Search among crystals that contain silicon for a target band gap

Which of 14 crystals that contain silicon has a band gap of 2.542 eV, within 0.200 eV? The band gap is calculated one candidate at a time with HSE06@PBE in GPAW. The geometries used here come from a prior PBEsol relaxation.

For each candidate, the mean atomic mass is known in advance. The values are:

```
candidate   structure  mean atomic mass (u)
Y3Si6N11         P4bm                    29
SiSn           P6_3mc                    73
Si7Sn           P-4m2                    39
SiO2            Fd-3m                    20
Si7Sn           I-42m                    39
ZnSiAs2         I-42d                    61
Si9Ge2Sn           Cm                    43
Si3GePb2C6       P31m                    54
SiGeSn2O8        Immm                    39
Li8SiO6        P6_3cm                    12
CdSiO3             Cm                    38
Si3GeC4          P3m1                    26
MgSiN2           P3m1                    20
HfSi2SnO8        Pmmm                    40
```

Earlier results for crystals that contain silicon show that those with a higher mean atomic mass mostly have a smaller band gap. This guides the choice.

The search begins with Si3GePb2C6. The calculated band gap is 2.071 eV. The value is below the target, so we pick a lower mean atomic mass. Si9Ge2Sn has 43 u and gives 0.988 eV. Si9Ge2Sn did not follow the expected trend. Its result moved away from the target, so the mean atomic mass does not explain everything. The search continues. To bring the value up, a crystal with a lower mean atomic mass is chosen. This is Y3Si6N11 (29 u), which gives 4.454 eV. Drawing a straight line through the last two results gives a mean atomic mass near 37 u. Next is CdSiO3, with 38 u. It gives 2.462 eV. This meets the target of 2.542 eV. The search ends here.